Effective electron mass across crystals that contain tellurium

Question: which of 13 crystals that contain tellurium has an effective electron mass of 0.278 mₑ, within 0.020 mₑ? We calculate the effective electron mass one candidate at a time, using GLLB-SC in GPAW. All calculations start from structures relaxed with r2SCAN. We already have band gaps for all candidates from earlier calculations. They are listed below.

| candidate | structure | band gap (eV) |
|---|---|---|
| HgTe | P3_121 | 1.176 |
| ZrSnTeS3 | P2 | 2.414 |
| SrGa2Te4 | Cccm | 1.105 |
| Cd3TeSe2 | Cmc2_1 | 0.850 |
| MgZn3Cd4Te5Se3 | Pm | 1.384 |
| MgZnCdTeSe2 | Cmc2_1 | 2.091 |
| BeTe | zinc blende | 3.177 |
| ZnCdHgTe3 | Cm | 0.685 |
| ZnCd3Te3Se | Amm2 | 1.266 |
| Zr2TeS3 | C2 | 2.482 |
| Sn2TeS3 | C2 | 2.808 |
| MgCdHgTe3 | Imm2 | 1.302 |
| Mg2TeSe | R-3m | 1.899 |

Earlier results for crystals that contain tellurium show a trend. Those with a larger band gap mostly have a larger effective electron mass. We use this to guide the choice.

1. Candidate 1 is MgCdHgTe3. It gives 0.096 mₑ.
2. Since the value is too low, we look for a larger band gap. Mg2TeSe has 1.899 eV. It gives 0.288 mₑ.

This is the crystal the search was after. It took two runs to find it.